This entry seeks the pressure at which Mo3Sb7 (Im-3m) has a change in volume per atom of −2.849 %. A deviation of 0.100 % is accepted. The runs use r2SCAN in VASP. Only the settings 1, 2, 3 and 4 GPa are available for runs.

The first run, at 4 GPa, gives −3.159 %. The first setting tried was the outermost one available. The value it produced was too low. Only one direction is left open. The next run uses 3 GPa and returns −2.414 %. The results for 3 GPa and 4 GPa straddle −2.849 %. The two settings are neighbours, so no setting lies between them. Neither result is close enough. The closest setting is 4 GPa, with a value of −3.159 %. The target would be reached at about 3.6 GPa on a straight line.